# Zn3CdO4 (Pm): adjusting share of Zn replaced by Mg to reach a set lattice parameter c

The question was at which share of Zn replaced by Mg the lattice parameter c of Zn3CdO4 (Pm) reaches 5.84 Å, within 0.01 Å. We answered it with PBEsol calculations in SIESTA. The possible settings were 0, 33.3, 66.7 and 100 %, and runs were restricted to these.

We started at 33.3 %, which gave 5.81 Å.

The value fell short of the target. To find the direction, we added a run at 100 % and obtained 5.89 Å.

From a linear estimate through the last two runs, the target lay at about 58 %. We ran the nearest available setting, 66.7 %, and got 5.84 Å.

This was within the tolerance, so the search ended after three runs.